**Finding the pressure that gives MgCdSn2O6 (R3) a set density**

We sought the pressure at which the density of MgCdSn2O6 (R3) reached 6.193 g/cm³ to within 0.020 g/cm³, using SevenNet-l3i5 calculations in SevenNet. Runs were possible only at 0, 2.5, 5 and 10 GPa.

The first run, at 5 GPa, gave 6.425 g/cm³. So far the value had been too high. As pressure raises the density, the search continued at 0 GPa, where the result was 6.197 g/cm³. This met the target of 6.193 g/cm³ within the tolerance after two runs in total.